The question was at which biaxial strain in the (0001) plane the mean nearest-neighbour distance of Ga2SeS (P6_3mc) comes to 2.381 Å, within 0.001 Å. We answered it with r2SCAN+D3(BJ) calculations in VASP. Runs can be performed at -1.5, -1, -0.5 and 0 %, and at no other setting.

The starting point was -1.5 %, which gave 2.376 Å. So far the result is too low. It is known that stretching a crystal usually moves its atoms apart. The search therefore moves to -0.5 %. There the value is 2.387 Å.

A linear estimate from the last two runs places the target near -1.05 %. We used the nearest available setting, -1 %, and obtained 2.381 Å. This lies within the tolerance of the target value. No further runs are needed.

The table that follows reports each run in the order of calculation.

| strain (%) | mean nearest-neighbour distance (Å) |
|---|---|
| -1.5 | 2.376 |
| -0.5 | 2.387 |
| -1 | 2.381 |